Candidates from crystals of space group I4/mmm with a required band gap

Among 14 crystals of space group I4/mmm, one with a band gap of 5.3 eV (tolerance 0.3 eV) is sought. Candidates are calculated one after the other with G0W0@PBE in VASP. The crystal structures used here had been relaxed beforehand with PBE. Each candidate's mean atomic mass, which is known beforehand, is given below.

| candidate | mean atomic mass (u) |
|---|---|
| SrC2 | 37.21 |
| Al2Os | 81.40 |
| BaO2 | 56.44 |
| Ca2SiO4 | 24.61 |
| Mg2SiO4 | 20.10 |
| SrLi2Ta2O7 | 47.95 |
| K2NaCl3 | 34.59 |
| Bi2SeO2 | 105.79 |
| Sr2CaMgF8 | 32.63 |
| BaC2 | 53.78 |
| Sr2TiO4 | 41.01 |
| CaO2 | 24.03 |
| CaC2 | 21.37 |
| Sc2GaN3 | 33.61 |

Since earlier results for crystals of space group I4/mmm show that a higher mean atomic mass mostly goes with a smaller band gap, the mean atomic mass serves as a guide in this search. A first calculation, for Al2Os, yields 0.8 eV. Since the value is too low, the next candidate is SrC2, with a lower mean atomic mass of 37.21 u. Its result is 3.5 eV. The result lies below the target. We therefore move to a lower mean atomic mass and calculate Mg2SiO4 (20.10 u), which yields 5.8 eV. Following a straight line through the last two results, the target should lie near a mean atomic mass of 23.82 u. The closest remaining candidate, CaO2 at 24.03 u, gives 5.5 eV. Since this is within the tolerance of the target, no further crystals need to be examined.